To find where the minimum direct gap of Ge2SnPbSe4 (Pm) comes to 0.998 eV, within 0.005 eV, we vary the biaxial strain in the (001) plane and calculate each setting with HSE03 in VASP 6.6.1. All calculations start from crystal structures that rVV10 has already relaxed. Only the settings 0, +0.75, +1.5 and +2.25 % are available for calculation.

Starting at 0 %, we get 0.960 eV. The search starts at an extreme setting, and the value there is too low. That leaves only one direction to go. Setting +1.5 % comes next and yields 1.014 eV.

A linear estimate from the last two results points to about +1.06 %. We run the closest setting, +0.75 %, and get 1.000 eV. This one is within the tolerance, and the search finishes.